This section seeks the biaxial strain in its plane that brings the minimum direct gap of PdSeO3 (single layer) to 1.41 eV within 0.01 eV, using a series of PBEsol calculations in VASP. The set of settings at which calculations were possible is limited to -1.5, 0, +1.5 and +3 %.

A first run is made at 0 %, giving 1.39 eV. Being too low, the first value calls for a second run, since the appropriate direction cannot be inferred from one result. At +3 %, the value is 1.49 eV. With the target bracketed by the runs at 0 % and +3 %, the next calculation is made at +1.5 %, within that interval, yielding 1.44 eV. No available setting meets the target. The target of 1.41 eV lies between the results for the neighbouring settings 0 % and +1.5 %, yet neither result falls within the tolerance. The closer of the two is 0 %, with 1.39 eV. Linear interpolation between them reaches the target at approximately +0.6 %.